**Finding the thickness of a film with (11-20) faces that gives ZnHg2SeS2 (P3m1) a chosen ionisation energy**

The task: find the thickness of a film with (11-20) faces at which ZnHg2SeS2 (P3m1) has an ionisation energy of 6.07 eV, give or take 0.01 eV. Calculations with HSE06+D4, run in the unnamed code, will answer it. These calculations start from structures that had already been relaxed with PBE. For this question, the allowed settings are 4.2, 6.2, 8.3 and 10.4 Å. A run at any other setting is not possible.

At 6.2 Å, the first run comes out at 6.23 eV. Since the result is too high and a single run cannot show the direction, we try 4.2 Å next, which gives 6.30 eV. This step went in the wrong direction. Turning around, we run at 8.3 Å and get 6.21 eV. We are moving the right way but have not arrived. A run further on, at 10.4 Å, gives 6.07 eV. That is within the tolerance of the target, so the search is finished.

For reference, here are all the runs from this walkthrough, listed in the order they were carried out.

| thickness (Å) | ionisation energy (eV) |
|---|---|
| 6.2 | 6.23 |
| 4.2 | 6.30 |
| 8.3 | 6.21 |
| 10.4 | 6.07 |